At which strain along [11-20] under uniaxial stress does the density of Ir3Ru4 (P3m1) reach 17.105 g/cm³, within 0.010 g/cm³? We answer this with PBEsol calculations in VASP 6.6.1. Only the settings -1.5, -0.75, 0, +0.75 and +1.5 % are available for runs.

A first run at 0 % returns 17.043 g/cm³.

So far the result is too low. We know that stretching a crystal usually lowers its density. This points to -1.5 % as the next setting, which gives 17.178 g/cm³.

From the last two runs, a linear estimate gives roughly -0.69 %. The nearest setting is -0.75 %, with a result of 17.110 g/cm³.

The result lies within the tolerance, and the target of 17.105 g/cm³ is met after three runs.